Calculations with PBEsol in VASP 6.6.1, one candidate at a time, are used to find which of 10 crystals of three elements has an entropy at 298 K of 18.2 J/(K·mol of atoms), within 1.0 J/(K·mol of atoms).

The table below lists the volume per atom for each candidate, taken from earlier calculations.

```
candidate         structure  volume per atom (Å³)
TaSiC2                P-4m2                 12.25
LuTi3N4               Pm-3m                 10.21
Zr2CO                  R-3m                 12.35
Sr3CaS4               Pm-3m                 25.71
Y2AgAu              Heusler                 22.57
BaSnO3     cubic perovskite                 14.04
TiPdSi                 Pnma                 14.45
ScGaAg2             Heusler                 17.12
HfGe3O8                Immm                 10.23
Zr3TaC4               Pm-3m                 12.21
```

We can be guided by a trend seen before in crystals of three elements: those with a larger volume per atom mostly have a higher entropy at 298 K. A calculation for ScGaAg2 comes first and yields 42.0 J/(K·mol of atoms). This is too high, so we turn to a crystal with a smaller volume per atom: LuTi3N4, with 10.21 Å³. It gives 17.6 J/(K·mol of atoms). This crystal meets the requirement, and we stop here after two runs.